Among 12 crystals that contain boron, we look for a minimum optical phonon frequency of 252.30 cm⁻¹ within 5.00 cm⁻¹. Candidates are run one after another, with PBEsol in VASP.

Earlier calculations provide the following values of bulk modulus for the candidates.

<table>
<tr><th>candidate</th><th>bulk modulus (GPa)</th></tr>
<tr><td>B3SbAsP (Cm)</td><td>135.42</td></tr>
<tr><td>B3SbO6 (C2)</td><td>50.85</td></tr>
<tr><td>InB2Sb2As (Imm2)</td><td>83.88</td></tr>
<tr><td>RbMgBO3 (P6_3/mmc)</td><td>102.84</td></tr>
<tr><td>GaB2SbAs2 (I-4m2)</td><td>98.47</td></tr>
<tr><td>NbVBC (P3m1)</td><td>279.27</td></tr>
<tr><td>Sc3InB (Pm-3m)</td><td>82.50</td></tr>
<tr><td>HfBN2Cl (I-4m2)</td><td>151.89</td></tr>
<tr><td>In2BAs2P (I-4m2)</td><td>74.87</td></tr>
<tr><td>GaBSbAs (Pmm2)</td><td>81.02</td></tr>
<tr><td>Al2GaBN4 (Pmm2)</td><td>227.85</td></tr>
<tr><td>AlB4Sb4N (R3m)</td><td>106.92</td></tr>
</table>

In crystals that contain boron, a higher minimum optical phonon frequency mostly goes with a higher bulk modulus, according to earlier results. This guides the search.

The search begins with B3SbAsP. The result is 145.33 cm⁻¹. Since the result is too low, the next candidate has a higher bulk modulus: Al2GaBN4, at 227.85 GPa, giving 171.35 cm⁻¹. That falls short. A higher bulk modulus should help, so we take NbVBC with 279.27 GPa. It yields 253.41 cm⁻¹. This crystal is the one we were looking for.